This page records a search for the biaxial strain in the (001) plane that brings the volume per atom of Zr2Hf3CN4 (Immm) to 12.095 Å³ (tolerance 0.030 Å³), using PBEsol in VASP. Runs are possible at 0, +1.2, +2.4 and +3.6 % and at no other settings.

The first run, at 0 %, gives 11.697 Å³. The result so far is too low. Since stretching a crystal usually gives it more volume, I moved to +2.4 %, which gives 12.086 Å³. This lies within the tolerance, which ends the search after two runs.